# Picking a crystal by its formation energy from crystals of space group Ccce

Using PBE in CP2K 2026.2, I calculate the formation energy of 8 crystals of space group Ccce one by one until one comes to -0.10 eV/atom, within 0.01 eV/atom.

Below is the mean atomic mass of all candidates, known before the search.

```
candidate  mean atomic mass (u)
In4Au                    131.25
PdSn4                    116.25
Al4Pt                     60.60
IrSn4                    133.41
PtPb4                    204.78
PtSb4                    136.42
In4Ni                    103.59
AuSb4                    136.80
```

I choose the candidates using a trend from earlier results: among crystals of space group Ccce, the formation energy is mostly higher where the mean atomic mass is higher.

Starting with In4Au, I find -0.12 eV/atom. I need a higher value, so I go to a crystal with a higher mean atomic mass. For AuSb4, with 136.80 u, I get 0.13 eV/atom. The result is above the target. I therefore choose IrSn4, with a lower mean atomic mass of 133.41 u, and get -0.11 eV/atom. This is the crystal I was after, which ends the search.